For YScAlN3 (Imm2), the task is to locate the biaxial strain in the (010) plane that gives a minimum direct gap of 1.016 eV, with a tolerance of 0.007 eV. The runs are done with PBEsol in ABINIT. We cannot choose the setting freely, because runs are possible only at -3, -2, -1 and 0 %.

We start at -2 % and obtain 1.119 eV.

Too high, then. To learn which way to go, a second run is made at 0 %, and it gives 1.021 eV. The result therefore meets the target of 1.016 eV within the tolerance, and we end the search.